**Search over strain along the line at right angles to a shortest lattice vector under uniaxial stress for a target ionisation energy of NiBr2 (single layer)**

Target: ionisation energy of NiBr2 (single layer) equal to 5.780 eV (tolerance 0.006 eV). Varied: strain along the line at right angles to a shortest lattice vector under uniaxial stress. Method: PBEsol, VASP 6.6.1. The data set contains runs at -2, -1, 0, +1 and +2 % and at no other settings.

The search starts at −2 %, which gives 5.660 eV. Result of the first run, at an extreme setting: too low. Settings on one side are therefore excluded, and −1 % is run next. It gives 5.703 eV.

From the last two points, a straight line predicts the target at about +0.8 %. Running at +1 %, the nearest available value, gives 5.763 eV. Fitting a straight line to the last two results puts the target near +1.6 %. The run at +2 %, the closest available setting, gives 5.779 eV. The result matches 5.780 eV within the tolerance. The search ends after four runs.

The runs described above are listed below in the order in which they were made.

| strain (%) | ionisation energy (eV) |
|---|---|
| −2 | 5.660 |
| −1 | 5.703 |
| 1 | 5.763 |
| 2 | 5.779 |